Which of these 12 crystals of three elements has a band gap of 2.371 eV, within 0.100 eV? Each candidate is calculated in turn, with r2SCANh in VASP. A relaxation with r2SCAN preceded these calculations.

For each candidate the mean atomic mass is available in advance:

```
candidate,structure,mean atomic mass (u)
Rb2ZrCl6,Fm-3m,52.8
AlCuO2,P6_3/mmc,30.6
Y2ScN3,Immm,44.1
VAgO3,R-3,41.4
CuInS2,I-42d,60.6
GaAlP2,I-42d,39.7
ScCuS2,P-4m2,43.2
NaZnP,P4/nmm,39.8
TiPdSn,half-Heusler,91.0
La2Si2O7,C2/m,40.5
BeCdSe2,P-4m2,69.8
In2SeS2,Imm2,74.5
```

Earlier results for crystals of three elements show a trend. Those with a higher mean atomic mass mostly have a smaller band gap. This guides the choice.

1. The search begins with In2SeS2, whose band gap is 1.221 eV.
2. The result is below the target. So the next pick is CuInS2, with a lower mean atomic mass of 60.6 u. It gives 1.050 eV.
3. CuInS2 breaks the rule of thumb. Its result lies further from the target. Other factors besides the mean atomic mass matter. The search continues. Since the result is too low, the next candidate has a lower mean atomic mass. This is Y2ScN3, with 44.1 u. Its result: 1.068 eV.
4. The value falls short. The choice moves to a lower mean atomic mass: AlCuO2, at 30.6 u. It gives 3.174 eV.
5. By a linear estimate the target lies at a mean atomic mass near 35.7 u. Among those left, GaAlP2 is closest (39.7 u). Its result: 2.387 eV.

That is close enough to 2.371 eV. This crystal is the answer.